On the dependence of the shortest interatomic distance of SiC (P6_3mc) on pressure

At which pressure does the shortest interatomic distance of SiC (P6_3mc) reach 1.790 Å, within 0.006 Å? Calculations with PBEsol in the unnamed code are used to answer this. Calculations are available at -2, -1, 0, 1.8, 4.2, 9, 18, 30, 45 and 60 GPa and at no other settings.

A first calculation is made at 60 GPa and returns 1.769 Å. With the current result too low, the next step follows from the fact that pressure usually brings the atoms closer together. That step is 30 GPa, and its value is 1.816 Å. According to a straight line through the two most recent results, the target lies at about 46.6 GPa. Since the nearest setting available is 45 GPa, the next run is made there and gives 1.791 Å. The target of 1.790 Å is thereby met within the tolerance, after three runs in all.